At which biaxial strain in the (0001) plane does the density of MoN (P6_3mc) reach 9.37 g/cm³, within 0.03 g/cm³? Calculations with PBE in VASP answer this. The available settings are -3.6, -2.4, -1.2 and 0 %. Runs at other settings are not possible.

The search starts at 0 % with a result of 9.00 g/cm³.

The value is too low, and stretching a crystal usually lowers its density. The next setting is therefore -1.2 %, with a result of 9.16 g/cm³.

The linear estimate from the last two runs is about -2.8 %. The next run uses the nearest available setting, -2.4 %, and gives 9.31 g/cm³.

The last step moved toward the target without reaching it. At -3.6 %, further on, the result is 9.47 g/cm³.

Neither of the neighbouring settings -3.6 % and -2.4 % gives a result within the tolerance, although 9.37 g/cm³ lies between their results. The nearer result is that of -2.4 %, 9.31 g/cm³. The target would be reached at about -2.8 % on a straight line between them.